The task is to find which of 10 crystals that contain zinc has a minimum optical phonon frequency of 26.94 cm⁻¹, within 2.00 cm⁻¹. The minimum optical phonon frequency is calculated for one candidate at a time, with PET-OMat-S+D3(BJ) in UPET. Each candidate already has a calculated bulk modulus. The values are as follows.

| candidate | structure | bulk modulus (GPa) |
|---|---|---|
| ZnCd6Te6S | Cm | 42.37 |
| Zn2SeS | P-4m2 | 69.44 |
| Zn3Cd2SeS4 | R3m | 64.33 |
| Zn3CdSeS3 | R3m | 67.78 |
| ZnAlGaSe4 | I-4 | 43.33 |
| ZnHg2Se3 | I-4m2 | 51.94 |
| MgZnO2 | P3m1 | 125.53 |
| Zn3TeSe2 | I-4m2 | 57.12 |
| MgZn2Te2Se | I-4m2 | 47.52 |
| MgZnSe2 | P3m1 | 55.25 |

Earlier results cover crystals that contain zinc. In them, a higher minimum optical phonon frequency usually accompanies a higher bulk modulus. That trend guides which candidate comes next. MgZnO2 is calculated first. Its minimum optical phonon frequency is 129.57 cm⁻¹. The result is too high. Next comes MgZn2Te2Se, with a lower bulk modulus of 47.52 GPa. Its value is 44.11 cm⁻¹. That is too high. The next candidate has a lower bulk modulus. It is ZnCd6Te6S, with a bulk modulus of 42.37 GPa. It gives 26.44 cm⁻¹. It matches the target of 26.94 cm⁻¹. The search stops after three runs.